# A target refractive index among crystals that contain oxygen

The aim was to find, among 12 crystals that contain oxygen, one whose refractive index is 2.11 to within 0.04, calculating candidates one after another with PBE in Quantum ESPRESSO.

Earlier calculations provide the minimum direct gap for the candidates, as summarised in the table.

```
candidate,structure,minimum direct gap (eV)
SiO2,Fd-3m,5.42
LiRhO2,R-3m,1.36
HfTiO4,I4_1md,2.52
HfO2,P4_2/mnm,3.96
SiGeO4,F-43m,4.11
NaTaO3,Pnma,2.65
LiO,P6_3/mmc,2.07
ZrTi3O8,P-4m2,2.23
YBi2ClO4,P4/mmm,1.67
Ba2YTaO6,Fm-3m,3.46
MgV2O6,C2/m,2.63
ZrO2,P4_2/mnm,3.58
```

Since crystals that contain oxygen with a larger minimum direct gap have mostly shown a lower refractive index in earlier results, the candidates are chosen with this in mind.

1. The search began with ZrO2, with a result of 2.25.
2. This is too high, so we turned to a crystal with a larger minimum direct gap: HfO2, whose minimum direct gap is 3.96 eV, gives 2.14.

The target, 2.11, is thus matched within the tolerance, and the search ends with this crystal after two runs.